**Setting the minimum direct gap of TaNbO5 (C2/m) by pressure**

The aim is to find the pressure at which TaNbO5 (C2/m) has a minimum direct gap of 3.73 eV to within 0.01 eV, using HSE06@PBE in GPAW. The geometries used here come from an earlier relaxation with r2SCAN. Only 0, 2, 4 and 6 GPa can be used as settings for the runs.

At 0 GPa the result is 3.71 eV. Starting from an extreme setting gave a value below the target. That leaves only the settings on one side, and 4 GPa comes next, at 3.76 eV. From the last two runs, a linear estimate gives roughly 1.6 GPa. The run at 2 GPa, the closest available, yields 3.73 eV. That falls within the tolerance, which ends the search after three runs.